For SnSiO4 (R-3m), I'm looking for the pressure that gives a mean nearest-neighbour distance of 1.656 Å ± 0.003 Å, using rigid-ion Morse in LAMMPS 22 Jul 2025. For this check, the available settings are 0, 2, 4 and 8 GPa, so the answer has to come from one of those.

Starting point 0 GPa, result 1.685 Å.

Pressure usually brings the atoms closer together. Given that the value is too high, 2 GPa is the sensible next setting, and it gives 1.675 Å.

A straight line through the last two runs reaches the target at about 5.8 GPa. The nearest available setting is 4 GPa, which gives 1.665 Å.

The value is closer but not there yet, so 8 GPa is next. It gives 1.648 Å.

This search ends without a match. The target, 1.656 Å, falls between the results for the neighbouring settings 4 GPa and 8 GPa, and neither is close enough. 8 GPa comes nearest, with 1.648 Å. A linear estimate puts the target at roughly 6.1 GPa.